This section determines the strain along [110] under uniaxial stress at which AlN (rock salt) attains a volume per atom of 8.15 Å³, within 0.01 Å³, using PBEsol calculations carried out in VASP 6.6.1. Calculations are available at -3, -2, -1 and 0 % and at no other settings.

Starting at 0 % gives a value of 8.27 Å³.

So far the result is too high. It is known that stretching a crystal usually gives it more volume, and this points the search toward −1 %. The value there is 8.21 Å³.

The linear estimate from the last two runs is about −2.0 %, and the nearest available setting, −2 %, yields 8.16 Å³.

Since this falls within the tolerance, the search is complete.

The complete sequence of runs, as carried out, is summarised in the following table.

| strain (%) | volume per atom (Å³) |
|---|---|
| 0 | 8.27 |
| −1 | 8.21 |
| −2 | 8.16 |